**Searching films that contain tantalum for a target work function**

Which of 16 films that contain tantalum has a work function of 4.9 eV, within 0.1 eV? The work function is determined for one candidate at a time with the unnamed plane-wave code using r2SCAN. The table below lists the mean nearest-neighbour distance of each candidate, taken from earlier calculations.

```
candidate,crystal structure,film,mean nearest-neighbour distance (Å)
TiTaC(11-20),P3m1,7.6 Å,2.08
Zr3TaW2C6(11-20),–,"9 Å, Ta at the surface",2.15
TaPd8(100),I4/mmm,12.4 Å,2.69
TaMoN(110),P4/nmm,10.8 Å,2.15
TiTaNbC3(11-20),P3m1,7.7 Å,2.12
Zr2TaSiC4(11-20),P3m1,5.1 Å,2.00
Ta2Nb3Si5C10(11-20),–,"8 Å, Ta at the surface",1.90
Hf2TaSi2(100),P4/mbm,16.9 Å,2.57
TiTaCN(11-20),R3m,9.2 Å,2.09
TaW(010),Cmmm,11.6 Å,2.74
Ta2AsP(11-20),P-6m2,8.3 Å,2.51
Ta5RuW4(110),P4/mmm,6.8 Å,2.71
TaMoO4(100),Cmmm,10.4 Å,1.96
Ta4WMo5(110),P4/mmm,6.8 Å,2.72
Ta6Nb(10-11),R-3,8.2 Å,2.72
TiTaC2(110),P4/mmm,13.3 Å,2.15
```

Among films that contain tantalum, earlier results indicate that a larger mean nearest-neighbour distance mostly goes together with a larger work function, which served as a guide in selecting the next candidate. TaPd8(100) is taken as the first candidate and yields 4.7 eV. Too low a result leads next to TaW(010), whose mean nearest-neighbour distance of 2.74 Å is larger, and the calculation gives 4.9 eV. As this result meets the target within the tolerance, this crystal is the one being looked for, and the search was complete after two runs.